Which of 8 crystals of space group P-3m1 has a longitudinal speed of sound of 6.118 km/s, within 0.070 km/s? Longitudinal speed of sound is calculated one candidate at a time with PBEsol in the unnamed plane-wave code.

From earlier calculations, the candidates have the following mean nearest-neighbour distances.

```
candidate  mean nearest-neighbour distance (Å)
YGa2InO6                                 1.991
Zn2SnS3                                  2.583
AlCu2Pt                                  2.567
Hf2TaC2N                                 2.250
Pd3Si2                                   2.470
Hg2SnS3                                  2.752
Cd2SnS3                                  2.737
SrCa2F6                                  2.349
```

The choice is guided by earlier results for crystals of space group P-3m1: where the mean nearest-neighbour distance is larger, the longitudinal speed of sound is mostly lower.

Run 1 is Hg2SnS3, with longitudinal speed of sound at 3.590 km/s. That is too low, so the next candidate has a smaller mean nearest-neighbour distance: YGa2InO6, with 1.991 Å. It gives 6.759 km/s. To bring the result down, Hf2TaC2N was tried, having a larger mean nearest-neighbour distance of 2.250 Å. It gives 6.351 km/s. By a straight line through the last two points, the target lies near 2.398 Å in mean nearest-neighbour distance. SrCa2F6 (2.349 Å) is nearest and gives 5.973 km/s. For the wanted crystal, the search rule and the results so far give a mean nearest-neighbour distance between 2.250 Å and 2.349 Å. All untried candidates lie outside this range, so the search ends without a match. SrCa2F6 came closest, at 5.973 km/s.